# Target substitution energy in silicon-doped crystals that contain nitrogen: candidate search

Search among 12 silicon-doped crystals that contain nitrogen for a substitution energy of 1.443 eV, within 0.300 eV. Method: LDA in VASP, one candidate per run. The change in volume per atom of each candidate is known from earlier calculations:

\begin{tabular}{lrrr}
\hline
candidate & crystal structure & defect & change in volume (\%) \\
\hline
GaAlN2 & P-4m2 & Si-doped, cell of 32 atoms & 5.16 \\
InAlN2 & P3m1 & Si-doped, cell of 36 atoms & -0.05 \\
B2PN & R3m & Si-doped, cell of 28 atoms & -0.04 \\
Ga3AsPN & P3m1 & Si-doped, cell of 24 atoms & 0.25 \\
Ga3As2N & P3m1 & Si-doped, cell of 24 atoms & -0.63 \\
Al2PN & P3m1 & Si-doped, cell of 36 atoms & 3.51 \\
YSc2AlN4 & P2/m & Si-doped, cell of 32 atoms & -0.81 \\
AlInSbN & R3m & Si-doped, cell of 28 atoms & 3.65 \\
Hf3CN2 & P-3m1 & Si-doped, cell of 24 atoms & 4.14 \\
YScAl2N4 & P2/m & Si-doped, cell of 32 atoms & -1.07 \\
Ga3AlN4 & P3m1 & Si-doped, cell of 32 atoms & 5.32 \\
V3Bi3N8 & Pm & Si-doped, cell of 28 atoms & -0.35 \\
\hline
\end{tabular}

For silicon-doped crystals that contain nitrogen, earlier results indicate that changes in volume per atom and substitution energies mostly rise together. Candidates are chosen accordingly.

Starting with Si-doped Hf3CN2, the calculation gives 4.272 eV. Too high. Next is Si-doped Ga3AsPN, with the smaller change in volume per atom of 0.25 %, giving 1.573 eV. This crystal matches the target of 1.443 eV. The search ends after two runs.